## Determination of the strain along [0001] under uniaxial stress yielding a specified mean nearest-neighbour distance for HfSiC2 (R3m)

The question is at which strain along [0001] under uniaxial stress the mean nearest-neighbour distance of HfSiC2 (R3m) comes to 1.975 Å, within 0.001 Å. It was answered by calculations with r2SCAN using GPAW 26.7.0. Runs are restricted to the settings -2, -1, 0, +1 and +2 %.

At 0 %, the first calculation yielded 1.969 Å. The result up to this point was too low. This, together with the fact that stretching a crystal usually moves its atoms apart, led to +2 % being calculated next, and 1.982 Å was obtained.

By a linear estimate, the target is reached at about +0.9 %. The run at the nearest setting, +1 %, yielded 1.975 Å. This lies within the tolerance, and the search was ended after three runs.